# Screening of crystals that contain yttrium for a target effective hole mass

Among 12 crystals that contain yttrium, one with an effective hole mass of 2.31 mₑ, within 0.07 mₑ, is sought. The effective hole mass is calculated for one candidate at a time at the PBEsol level with the unnamed plane-wave code.

The minimum direct gap of each candidate, as known from earlier calculations, is listed in the following table.

```
candidate,structure,minimum direct gap (eV)
YInCdO4,R3m,1.019
Y2ScInN4,R3m,1.430
YSc3InN5,Imm2,0.608
YS2,C2/m,1.978
Y2AlGa2N5,I-4m2,1.286
YAl4N5,I4/mmm,0.570
YSc2GaN4,I4/mmm,0.436
YAlN2,C2/m,0.710
YV2AlO8,I-4,2.108
YSc2Ga2N5,R-3m,1.514
YV2GaO8,I-4,1.883
YV2InO8,I-4,2.080
```

For crystals that contain yttrium, it is known from earlier results that the effective hole mass is mostly larger where the minimum direct gap is larger. This relation is applied when candidates are chosen. Calculation of the first candidate, YAl4N5, gives 0.25 mₑ. The value falls short of the target, so a candidate with a larger minimum direct gap is chosen. For YV2InO8 (2.080 eV), 2.27 mₑ is obtained. The target of 2.31 mₑ is thus met by this crystal, and no further candidates were examined.